We search 8 films that contain tellurium for an electron affinity of 2.107 eV, allowing a tolerance of 0.030 eV. Each candidate is treated individually with CP2K at the optB88-vdW level. All calculations were performed on structures previously relaxed at the PBEsol level.

For each candidate, the band gap has been determined in earlier calculations. These values are collected below.

```
candidate	crystal structure	film	band gap (eV)
Ge2Sb2Te5(010)	Cm	12.0 Å	0.3
AgInTe2(11-20)	R-3m	4.2 Å	1.8
K4TeC4S3N4(010)	–	13 Å, Te at the surface	3.6
TaAlTeO3(001)	–	10 Å, Te at the surface	0.2
TlBiTeSe(11-20)	R3m	6.6 Å	0.2
Zn5TeSe2S2(100)	Imm2	4.0 Å	1.8
ZnCd2Te3(010)	Imm2	20.2 Å	1.2
HfTeO(11-20)	P3m1	3.5 Å	2.1
```

For films that contain tellurium, prior data suggest that the band gap and the electron affinity move in opposite directions: a larger band gap mostly coincides with a smaller electron affinity. This relation is used to guide the search.

The first candidate is Ge2Sb2Te5(010), with a calculated electron affinity of 4.184 eV. The value lies above the target. The next candidate, K4TeC4S3N4(010), has a larger band gap of 3.6 eV and gives 2.088 eV. With this result, the desired crystal has been found after two runs in total.